For Ba2NbFeO6 (Amm2), which biaxial strain in the (001) plane brings the mean nearest-neighbour distance to 2.1490 Å? We accept a result within 0.0008 Å. Calculations are done with SevenNet-0, using SevenNet 0.13.0. The setting is limited to a fixed set. It can take -1.6, -0.8, 0, +0.8 and +1.6 %, and nothing in between.

First run: 0 %. Result: 2.1570 Å. So far the value is too high. Physics helps here: stretching a crystal usually moves its atoms apart. The next run therefore uses -1.6 % and gives 2.1488 Å.

The tolerance is met, and no further run is needed. Between the runs, an interpolation puts exactly 2.1490 Å at about -1.561 %.